We looked for a crystal with a Debye temperature of 266 K, give or take 8 K, among 10 crystals that contain aluminium. Candidates were calculated one by one with PBEsol in GPAW. From earlier calculations, the candidates have the following values of volume per atom:

| candidate | volume per atom (Å³) |
|---|---|
| AlGa2Ag3S6 (P31m) | 18.29 |
| AlGeP (P3m1) | 21.41 |
| AlTlAsP (P3m1) | 24.83 |
| TiAl2Pt (P3m1) | 15.54 |
| AlCoCu (Pmmm) | 14.22 |
| Hf3AlC (Pm-3m) | 17.40 |
| LuTa2AlO8 (Immm) | 11.56 |
| Al2AsP (P3m1) | 21.71 |
| Zn3Al3AsP2S3 (Cm) | 20.25 |
| AlInAg2Te4 (I-4) | 31.26 |

For crystals that contain aluminium, earlier results point to a rule: a larger volume per atom usually means a lower Debye temperature. That guides the choice of candidates.

Starting with Al2AsP, we get 434 K.

Too high. We move to a larger volume per atom and try AlInAg2Te4 (31.26 Å³), which gives 178 K.

The result is below the target, so the next candidate should have a smaller volume per atom. AlTlAsP, with 24.83 Å³, comes out at 261 K.

This is the crystal the search was after, found after three runs.